### A crystal with a set formation energy, sought among crystals that contain oxygen

The 14 candidates are crystals that contain oxygen, and the aim is a formation energy of -2.4424 eV/atom within 0.0400 eV/atom. Calculations use PBE+D3(BJ) in GPAW 26.7.0, one candidate per run. For guidance, the already known mean atomic mass of every candidate is tabulated below.

| candidate | structure | mean atomic mass (u) |
|---|---|---|
| TiHgBi2O6 | P4mm | 76.24 |
| Bi2BrClO2 | P2_1/m | 94.22 |
| NbSbO4 | Pmn2_1 | 46.44 |
| ZnO | rock salt | 40.69 |
| GeO2 | P4_2/nmc | 34.88 |
| Rb2Sn2O3 | R-3m | 65.19 |
| V2MoSiO10 | P-4 | 27.56 |
| VOF3 | Pnc2 | 24.79 |
| MgSn3O4 | I4mm | 55.55 |
| AlBiO3 | R-3 | 56.79 |
| In2CdSnO6 | P-6m2 | 55.68 |
| ScAlO3 | P3m1 | 23.99 |
| MgGeO3 | P4mm | 28.99 |
| TiHgCl2O2 | Pmm2 | 58.56 |

The choice was guided by earlier results for crystals that contain oxygen: where the mean atomic mass is higher, the formation energy is mostly higher as well. A first calculation, for ScAlO3, gives -3.1519 eV/atom. The result is too low, so a crystal with a higher mean atomic mass is taken next: MgSn3O4, with 55.55 u. It gives -1.5696 eV/atom. A straight line through the last two results puts the target at a mean atomic mass of about 38.14 u. Of those left, ZnO comes nearest (40.69 u) and gives -1.3324 eV/atom. For ZnO, the result went the wrong way, contrary to expectation from the mean atomic mass. Other factors evidently play a part. The search is continued. Since the last value exceeds the target, a candidate with a lower mean atomic mass is chosen. VOF3 (24.79 u) gives -2.4394 eV/atom. With this, a crystal matching the target of -2.4424 eV/atom is identified. The search ends here.